Sought: the share of Ni replaced by Co that gives Ni2AuSn (P4/mmm) a density of 12.163 g/cm³, within 0.010 g/cm³. All runs were made with PBE in the unnamed plane-wave code. No settings other than 0, 25, 50, 75 and 100 % were considered in the calculations.

At 100 %, the first run yields 12.228 g/cm³. The extreme setting used first gave too high a value. Consequently, only the settings on one side were left to be tried, and the run with 50 % followed, yielding 12.165 g/cm³. The target 12.163 g/cm³ is thereby reached within the tolerance, and no further runs were made.